Selection of a crystal with a given minimum direct gap from crystals that contain silicon

The question is which of 11 crystals that contain silicon has a minimum direct gap of 0.521 eV, within 0.100 eV. The minimum direct gap is calculated for one candidate at a time with WC in PySCF. All structures had been relaxed beforehand, with r2SCAN.

The mean atomic mass is already known for each candidate and is listed below.

```
candidate              mean atomic mass (u)
ScAuSi (half-Heusler)                 90.00
Si3GeO8 (Cmmm)                        23.74
Si3Ge (Cmcm)                          39.22
Si7Ge (P3m1)                          33.65
SiSn (I2_12_12_1)                     73.40
HfSiO4 (Cmmm)                         45.10
SiGe (I2_12_12_1)                     50.36
TiSi3O8 (Cmmm)                        21.68
Si3SnO8 (Cmmm)                        27.58
Si5GeN8 (Pm)                          23.22
HfSi5N8 (Pm)                          30.78
```

Among crystals that contain silicon, a higher mean atomic mass has mostly been found together with a smaller minimum direct gap in earlier results. The choice of the next candidate was guided by this.

First, HfSiO4 is tried, giving 1.741 eV. With the result above the target, SiGe is calculated next, as its mean atomic mass of 50.36 u is higher. This yields 0.585 eV. With this, the sought crystal is found, and no further candidates were calculated.